Using the unnamed code with PBE+D3(BJ), we look for the pressure at which the volume per atom of PtS2 (CdI2 type) comes to 17.77 Å³, to within 0.10 Å³. At settings other than -1, 0, 0.3, 0.7, 1.5, 3, 5, 7.5 and 10 GPa, no runs can be done.

With 5 GPa as the starting point, the value is 15.97 Å³. Next is 3 GPa, chosen because pressure lowers the volume per atom and the value so far is too low. It gives 16.35 Å³.

Still short of the target, so the search continues to 1.5 GPa: 16.73 Å³. By a linear estimate, the target lies at about −2.61 GPa. Running at the nearest setting, −1 GPa, yields 17.82 Å³. The target of 17.77 Å³ is met within the tolerance, and the search is complete after four runs.

All runs described above are listed below in the order in which they were made.

```
pressure (GPa)  volume per atom (Å³)
5                              15.97
3                              16.35
1.5                            16.73
−1                             17.82
```